For SiGe (zinc blende), the pressure is varied until the mean nearest-neighbour distance reaches 2.380 Å within 0.002 Å, with each run calculated by LDA in Quantum ESPRESSO 7.5. The choice is limited to 0, 2, 4 and 6 GPa, because runs were possible only at these settings.

The search begins at 4 GPa, and the result there is 2.346 Å.

Up to this point the value was too low. It is known that pressure usually brings the atoms closer together, so the search moved to 2 GPa and obtained 2.362 Å.

The last two runs give a linear estimate of about -0.2 GPa. The nearest setting to this is 0 GPa, where the result is 2.380 Å.

This meets the target within the tolerance, which ended the search.